**Finding the share of In replaced by B at which InAs (zinc blende) reaches a target mean nearest-neighbour distance**

We sought the share of In replaced by B at which the mean nearest-neighbour distance of InAs (zinc blende) reaches 2.6305 Å, within 0.0300 Å, using PET-OMAD-S calculations in UPET. Runs can be carried out only at 0, 25, 50, 75 and 100 %, with no intermediate settings.

Starting at 50 %, we obtain 2.2699 Å.

This is too low, and since a single run does not show which direction to take, a second run was made at 25 %, giving 2.3256 Å.

The last step went in the right direction but not far enough, so we continued further to 0 %, which gives 2.6383 Å.

This agrees with the target of 2.6305 Å within the tolerance, and the search therefore ends here.

Each of the runs mentioned above appears in the table below, which preserves the order of execution.

| share replaced (%) | mean nearest-neighbour distance (Å) |
|---|---|
| 50 | 2.2699 |
| 25 | 2.3256 |
| 0 | 2.6383 |